### Biaxial strain in the (001) plane as a control on the in-plane stress of Sr3Ru2O7 (I4/mmm)

We want the in-plane stress of Sr3Ru2O7 (I4/mmm) at -1.852 GPa, within 0.400 GPa. Calculations with SevenNet-l3i5 in SevenNet 0.13.0 tell us which biaxial strain in the (001) plane achieves this. Here the calculation accepts only a few settings, namely -2.4, -1.2, +1.2 and +2.4 %.

The first run, at -2.4 %, gives -3.393 GPa.

So far the result is too low. We know that more stretching needs more tensile stress. This points us to -1.2 %, and the run there gives -2.042 GPa. With this value inside the tolerance, the search is complete after two runs.